We are given 9 crystals of space group Imm2 that contain arsenic. We look for one whose lattice parameter a equals 3.7378 Å to within 0.0200 Å. Each candidate is calculated separately with LDA in GPAW 26.7.0.

The mean atomic mass of each candidate is already known. It is listed below.

```
candidate   mean atomic mass (u)
Al2BAs3                     48.3
GaIn2AsP2                   72.7
AlIn2Sb2As                  95.8
In3As2N                     84.7
Al2InAs2P                   58.3
Nb2AsP                      72.9
GaIn2As3                    87.4
Al3AsP2                     36.3
AlIn2SbAs2                  88.0
```

Earlier results for crystals of space group Imm2 that contain arsenic show a trend. Those with a higher mean atomic mass mostly have a larger lattice parameter a. We use this to guide the choice.

We start with GaIn2AsP2. The calculation gives 4.0564 Å. This is too high. So we choose a crystal with a lower mean atomic mass: Al2BAs3, with 48.3 u. It gives 3.7263 Å. The tolerance is met. We have found the crystal after two runs.